### Finding the strain along [010] under uniaxial stress that brings LaTaN2O (Fmmm) to a chosen minimum direct gap

To find where the minimum direct gap of LaTaN2O (Fmmm) comes to 0.97 eV, within 0.01 eV, we vary the strain along [010] under uniaxial stress and calculate each setting with PBE in CP2K. The structures come from an earlier relaxation with r2SCAN. We can compute the crystal only at -2, -1, 0, +1 and +2 %.

The search opens at +2 % with a result of 0.81 eV.
No setting lies past the first one, and that first run gives a value that is too low. The search therefore turns to the remaining side and tries +1 %, which produces 0.84 eV.
Still short of the target, we push on to -1 %, which returns 0.94 eV.
A straight line through the last two runs reaches the target at about -1.6 %. The nearest available setting is -2 %, and it gives 0.97 eV.
This one is within the tolerance, and the search finishes.